### Finding a chosen Fermi velocity among crystals of space group R3m that contain nitrogen

The target is a Fermi velocity of 6.34 ×10⁵ m/s, within 0.20 ×10⁵ m/s. There are 11 crystals of space group R3m that contain nitrogen to choose from. Candidates are calculated one by one, using PBE in VASP. The mean nearest-neighbour distance of every candidate is known from earlier calculations. Here they are.

| candidate | mean nearest-neighbour distance (Å) |
|---|---|
| TaNbCN | 2.196 |
| TiTaCN | 2.170 |
| AlGaAsN | 2.077 |
| B2SbN | 1.790 |
| MgRuN2 | 1.938 |
| TiMoN | 2.088 |
| AlGaSbN | 2.126 |
| TiVCN | 2.090 |
| Ag2HN | 1.660 |
| CrRuCN | 1.988 |
| Al2AsN | 2.065 |

Earlier results for crystals of space group R3m that contain nitrogen show a trend. Those with a larger mean nearest-neighbour distance mostly have a higher Fermi velocity. This guides the choice.

The first candidate is CrRuCN. Its Fermi velocity comes out at 1.62 ×10⁵ m/s. Too low. The next candidate needs a larger mean nearest-neighbour distance. That is TaNbCN, at 2.196 Å. Its result is 7.71 ×10⁵ m/s. Draw a straight line through the last two results. It reaches the target near a mean nearest-neighbour distance of 2.149 Å. The closest remaining candidate is TiTaCN, with 2.170 Å. Its result is 6.55 ×10⁵ m/s. The result is above the target. A crystal with a smaller mean nearest-neighbour distance is needed. AlGaSbN has a mean nearest-neighbour distance of 2.126 Å, and it gives 5.21 ×10⁵ m/s. Consider where the search now stands. Judging by the results and the search rule, the wanted mean nearest-neighbour distance lies between 2.126 Å and 2.170 Å. Every candidate still untried falls outside this interval. The best result so far is that of TiTaCN. It reached 6.55 ×10⁵ m/s. The search therefore closes without a match.